There are 11 crystals of four elements to choose from, and the aim is an effective electron mass of 0.453 mₑ, within 0.020 mₑ. Each candidate's effective electron mass is computed separately at the revTPSS level in VASP.

The table below lists the band gap of each candidate, taken from calculations carried out previously.

```
candidate  structure  band gap (eV)
Li2ZrTeO6         R3            3.2
Mg4SiSnO8       P3m1            3.0
Li2SnTeO6         R3            2.1
RbPbI2Br        Pmmm            2.3
Ga3InSbP3         Cm            0.5
LaScAl2O6      I-42m            3.1
Sc3AlInN5        R3m            0.9
HfSnPb2O6     P4/mmm            2.4
Y2AlGa3N6         Cm            1.6
MgPbTeSe        P3m1            1.1
Al4SbAs2P        R3m            0.4
```

Earlier results for crystals of four elements show that those with a larger band gap mostly have a larger effective electron mass, and this guides the choice of candidate.

The calculation for RbPbI2Br, the first candidate, yields 0.524 mₑ. The value lies above the target, and Li2SnTeO6, whose band gap of 2.1 eV is smaller, is tried next. The result is 0.436 mₑ. The target of 0.453 mₑ is reached by Li2SnTeO6, at 0.436 mₑ, after two runs in all.